Using r2SCAN in the unnamed code, candidates from 10 crystals that contain antimony are calculated in turn to find a bulk modulus of 62.0 GPa, within 4.0 GPa. The candidates, with volume per atom as known from earlier calculations:

```
candidate,volume per atom (Å³)
YSb (rock salt),29.9
ScPtSb (half-Heusler),21.4
YCd4SbO4 (P4/mmm),17.9
Al2GaInB2Sb6 (C2),26.2
Sr2GaSbO6 (P4/mmm),12.4
Ga6SbAs5 (P3m1),23.7
LaSb (rock salt),35.3
ScSb (rock salt),25.5
K4TaSbO6 (P3),17.1
MnCo2Sb (Heusler),13.3
```

For crystals that contain antimony, earlier calculations found a lower bulk modulus mostly where the volume per atom is larger. The next candidate is picked on that basis.

1. A first calculation for Sr2GaSbO6 gives 163.1 GPa.
2. Since the value is too high, Al2GaInB2Sb6 is tried next for its larger volume per atom of 26.2 Å³. It gives 61.8 GPa.

This is the crystal sought, and the search ends.